The task is to find the biaxial strain in the (0001) plane at which AlGa2InSe6 (R3) has a density of 5.62 g/cm³, allowing a deviation of 0.01 g/cm³. To do so, we perform calculations with PBEsol in the unnamed code. The calculations can be carried out only at the following settings: -1.6, -0.8, 0, +0.8 and +1.6 %.

We begin at -1.6 % and obtain 5.81 g/cm³. The current value is too high. From physics we expect the following: stretching a crystal usually lowers its density. Following this, we continue with -0.8 % and obtain 5.76 g/cm³. Assuming a straight line through the two most recent points, we expect the target at about +1.44 %. The run at +1.6 %, the nearest available setting, gives 5.59 g/cm³. The runs at -0.8 % and +1.6 % lie on either side of the target. We therefore choose +0.8 %, which lies between them, and obtain 5.64 g/cm³. No available setting gives a result within the tolerance. The neighbouring settings +0.8 % and +1.6 % give results on either side of the target of 5.62 g/cm³, yet both miss it. Of these, +0.8 % comes closest, with 5.64 g/cm³. Interpolating linearly between them, we would expect the target at about +1.12 %.